## Screening crystals of space group P4/nmm for a target value of c-axis Drude plasma energy

Which of 15 crystals of space group P4/nmm has a c-axis Drude plasma energy of 10.667 eV, within 0.300 eV? Calculations with r2SCAN in the unnamed code answer this, one candidate at a time. As a starting point, the following table lists the volume per atom for each candidate, as known from earlier calculations.

```
candidate  volume per atom (Å³)
TiRuGe                   16.116
ScTiSi                   18.124
TiCd                     18.741
ZrGeSb                   21.189
NbSiC                    11.892
TiTaSi                   16.517
TiCuMo                   14.479
TaSiP                    15.082
TaSiAs                   16.087
NbGeSb                   19.123
GaAu                     17.567
TaSiSb                   18.193
WSiAs                    15.432
CaGaO                    16.469
IrRu                     13.864
```

Earlier results for crystals of space group P4/nmm show that those with a larger volume per atom mostly have a lower c-axis Drude plasma energy. This guides the choice among the candidates. For the first candidate, TaSiAs, the c-axis Drude plasma energy is found to be 3.077 eV. Since the result falls short of the target, we turn to a smaller volume per atom and take NbSiC, with 11.892 Å³, which gives 10.569 eV. This is the crystal that was sought, and the search ends here.